Finding the strain along [1-100] under uniaxial stress at which Si2Ge (P-3m1) reaches a chosen transverse strain

Using GPAW 26.7.0 with PBEsol, several runs were made to find the strain along [1-100] under uniaxial stress at which Si2Ge (P-3m1) has a transverse strain of 0.286 %, allowing a difference of 0.050 %. Calculations can only be carried out at the following settings: -2.4, -1.2, +1.2 and +2.4 %.

Starting at +1.2 %, the calculated value is -0.251 %. The current result is too low. From physics it is known that a crystal that is stretched in one direction usually shrinks across it. Following this, the next run used -1.2 % and gave 0.262 %. This result is close enough to the target of 0.286 %, and the search stops after two runs.